### Selection of a crystal with a required maximum zone-centre phonon frequency without LO shift from crystals that contain scandium

From a set of 15 crystals that contain scandium, a crystal with a maximum zone-centre phonon frequency without LO shift of 693 cm⁻¹ (tolerance 20 cm⁻¹) is sought. The calculations are carried out with PET-OMat-S in UPET 0.3.1, for one candidate at a time. Previous calculations give the following values of the bulk modulus for the candidates.

<table>
<tr><th>candidate</th><th>structure</th><th>bulk modulus (GPa)</th></tr>
<tr><td>LaScO3</td><td>P-6m2</td><td>108</td></tr>
<tr><td>Sc3AlGa2N6</td><td>Cm</td><td>129</td></tr>
<tr><td>Sc3SnC</td><td>Pm-3m</td><td>102</td></tr>
<tr><td>Sc4CN3</td><td>Pm-3m</td><td>180</td></tr>
<tr><td>ScAl2GaN4</td><td>P-42m</td><td>166</td></tr>
<tr><td>YSc2N3</td><td>P-3m1</td><td>177</td></tr>
<tr><td>ScZrInC</td><td>P-6m2</td><td>88</td></tr>
<tr><td>ScTi2BiO6</td><td>R3</td><td>151</td></tr>
<tr><td>ScNbSi4</td><td>I4/mmm</td><td>109</td></tr>
<tr><td>ScAl2InN4</td><td>Pm</td><td>153</td></tr>
<tr><td>MgScTlAg</td><td>F-43m</td><td>61</td></tr>
<tr><td>Sc5Al2InN8</td><td>I-4m2</td><td>145</td></tr>
<tr><td>YScGa2N4</td><td>P2/m</td><td>176</td></tr>
<tr><td>LiScTe2</td><td>R-3m</td><td>35</td></tr>
<tr><td>Sc3Ta3Cd2</td><td>P-4m2</td><td>94</td></tr>
</table>

In earlier results for crystals that contain scandium, those with a higher bulk modulus have, for the most part, a higher maximum zone-centre phonon frequency without LO shift. The selection of candidates takes this into account. The first candidate is LiScTe2, whose maximum zone-centre phonon frequency without LO shift comes out as 258 cm⁻¹. With the value too low, Sc5Al2InN8 is chosen next for its higher bulk modulus of 145 GPa. The calculation returns 620 cm⁻¹. A linear estimate from the two most recent results places the target near a bulk modulus of 167 GPa. The closest remaining candidate is ScAl2GaN4 (166 GPa), which yields 685 cm⁻¹. The result is within the tolerance, and the search ends with this crystal.